Task: find the strain along [1-100] under uniaxial stress that gives GaS (R-3m) a volume per atom of 21.4 Å³, within 0.1 Å³. The answer comes from PBE+D3(BJ) calculations done in GPAW 26.7.0. Runs can only be done at -3, -2, -1 and 0 %.

The first setting is 0 %, and it gives 21.8 Å³.

So far the result is too high. It is known that stretching a crystal usually gives it more volume. This points to −2 % as the next setting, which gives 21.6 Å³.

The last step went the right way but not far enough. The next run, further on at −3 %, gives 21.4 Å³.

This result is close enough to the target, so no further run is needed.